Calculations with r2SCAN+rVV10+SOC in the unnamed code are used to determine the share of S replaced by Te at which GaCuS2 (I-42d) reaches a mean nearest-neighbour distance of 2.359 Å, allowing a deviation of 0.010 Å. Calculations are available only at 0, 25, 50, 75 and 100 %, so the answer can be given only in terms of these settings.

The first setting tried is 25 %, which gives 2.326 Å. The result falls short of the target, and because one run gives no indication of direction, a second run at 75 % is needed. It returns 2.400 Å. Drawing a straight line through the two most recent runs places the target at roughly 47 %, so the next run is made at the nearest available setting, 50 %, and gives 2.361 Å. Since this agrees with the target of 2.359 Å within the tolerance, no further runs are needed.